Target: a strain normal to the plane of −1.9 % for Ta3Ru2 (P4/mmm), within 0.2 %. Variable: biaxial strain in the (100) plane. Method: PBEsol in VASP. The available settings are limited to -1, -0.5, +0.5 and +1 %.

Starting at +0.5 %, the calculation gives −1.0 %.

The value is too high. Since a crystal that is stretched in a plane usually gets thinner across it, the next setting is +1 %, which gives −1.8 %.

The target was −1.9 %. This result is within tolerance, and the search stops here.